For MgGeO3 (C2/c), we look for the share of Mg replaced by Zn that brings the lattice parameter a to 9.746 Å, to within 0.010 Å, using PBE calculations in VASP. Runs can be done only at 0, 25, 50, 75 and 100 %, and at no other settings.

The first run, at 100 %, gives 10.236 Å.
Run one used an extreme setting, and its value was too high. That leaves settings on one side only, and 75 % comes next, giving 10.109 Å.
The last two runs, joined by a straight line, suggest about 4 %. At 0 %, the nearest setting on offer, the result is 9.719 Å.
The target lies between the results at 0 % and 75 %, so the next run is at 50 %, between the two. It gives 9.896 Å.
Since the target falls between the results at 0 % and 50 %, we try 25 %, which lies in between. The result is 9.747 Å.
That is within tolerance of the target, so the search stops here after five runs.